The aim is to find, among 13 crystals of space group P6/mmm, a crystal whose density is 20.23 g/cm³ to within 0.20 g/cm³. Each candidate is calculated in turn with PBE using VASP 6.6.1.

The mean atomic mass is already known for every candidate and is listed below.

```
candidate   mean atomic mass (u)
Li2TiO2                    18.75
Si3Sb2Te                   75.90
Na4TmSb                    63.77
AuOs2                     192.48
CsZn2                      87.89
In3H                       86.37
LiPr3N2                    76.28
K2Be2Pt                    58.26
NaCa2                      34.38
AlH7                        4.25
NaTiB4                     19.02
Y2SiO                      55.47
AlIn2Sb2As                 95.84
```

The choice of candidates is guided by earlier results for crystals of space group P6/mmm, in which a higher mean atomic mass has mostly gone together with a higher density.

First up is NaCa2, with a result of 1.36 g/cm³. That is too low, so the next candidate should have a mean atomic mass that is higher: AuOs2, with 192.48 u. It gives 20.24 g/cm³. That matches the target of 20.23 g/cm³, and the search ends after two runs.